## Finding the strain along [110] under uniaxial stress at which GeSn3C2 (I-4m2) reaches a chosen volume per atom

The aim is a volume per atom of 19.581 Å³ for GeSn3C2 (I-4m2), within 0.010 Å³, by changing the strain along [110] under uniaxial stress. Each setting was calculated with PBEsol, using VASP 6.6.1. Keep in mind that we can only run the calculations at -2, -1, 0, +1 and +2 %, so the answer has to be one of those settings.

At 0 %, the starting point, the result is 19.551 Å³.

The current result is too low, and stretching a crystal usually gives it more volume. Putting those two together, the next setting to try was +1 %. It gave 19.618 Å³. Between 0 % and +1 % there is no setting left to try, and neither result is within the tolerance of the target. The target, 19.581 Å³, lies between them. The nearest result is that of 0 %, 19.551 Å³, and a linear interpolation puts the crossing at about +0.4 %.